Runs with rev-vdW-DF2 in VASP 6.6.1 are to find the pressure at which the mean nearest-neighbour distance of Ge2Pb5C3 (P3m1) is 2.4389 Å, within 0.0020 Å. The settings are limited to 0, 1.5, 3 and 4.5 GPa.

First run at 3 GPa: 2.4540 Å. The result so far is too high, and pressure usually brings the atoms closer together. 4.5 GPa is therefore next and gives 2.4400 Å. That meets the target of 2.4389 Å within tolerance after two runs. Search complete.